# Pressure required for a given mean nearest-neighbour distance of PI5 (P4/nmm)

For PI5 (P4/nmm), the pressure is varied until the mean nearest-neighbour distance equals 2.5101 Å within 0.0040 Å. Each run uses r2SCAN+D3(BJ) in VASP 6.6.1. For this search, runs are limited to 0, 2, 4 and 8 GPa.

A first calculation at 0 GPa gives 2.5973 Å. With the result too high, the search turns to the side indicated by physics: pressure usually brings the atoms closer together. Accordingly, 2 GPa is run next and returns 2.5700 Å.

The last two runs define a straight line that meets the target at about 6.4 GPa. At 8 GPa, the nearest setting available, the result is 2.5084 Å. This meets the target of 2.5101 Å within the tolerance, and the search is complete after three runs.